**Finding the pressure that gives Mo2TeSe2S (P3m1) the wanted volume per atom**

The goal is a volume per atom of 18.5 Å³ for Mo2TeSe2S (P3m1), within 0.1 Å³. We vary the pressure and calculate each setting with PET-OMAD-S+D3(BJ) in UPET 0.3.1. Only 0, 2, 4, 6 and 8 GPa are available as settings for the runs.

Our first run uses 0 GPa and returns 19.0 Å³.

With the value too high, we turn to 4 GPa, because pressure lowers the volume per atom. This run gives 18.1 Å³.

Fitting a straight line to the last two runs puts the target near 2.2 GPa. We take 2 GPa, the closest setting, which yields 18.5 Å³.

The result falls within the tolerance, and we stop after three runs.

The table gives the full list of runs in the order in which they were made.

| pressure (GPa) | volume per atom (Å³) |
|---|---|
| 0 | 19.0 |
| 4 | 18.1 |
| 2 | 18.5 |